The question was which of 11 crystals of space group Imma that contain oxygen has a lattice parameter a of 6.3640 Å, within 0.0500 Å. The lattice parameter a was calculated with LDA in CP2K, for one candidate at a time. Below, each candidate is given with its mean atomic mass, which was known in advance.

| candidate | mean atomic mass (u) |
|---|---|
| InGaZnO4 | 44.8 |
| AlCuSnO4 | 39.0 |
| MgTiO3 | 24.0 |
| CdTiO3 | 41.7 |
| Ca3GeO | 41.8 |
| Zr2CO | 52.6 |
| CdNiO4 | 39.2 |
| TiZnO3 | 32.2 |
| YAlO3 | 32.8 |
| ZnCdSnO4 | 51.5 |
| Cd2SnO4 | 58.2 |

Among crystals of space group Imma that contain oxygen, earlier results indicate that the lattice parameter a is mostly larger where the mean atomic mass is higher. This served as a guide in the search. A value of 5.1274 Å was obtained for CdNiO4, the first candidate. Too low, so the search moved to a higher mean atomic mass, choosing Cd2SnO4 at 58.2 u. It gave 6.3310 Å. This crystal is therefore the one that was looked for, and the search was ended there.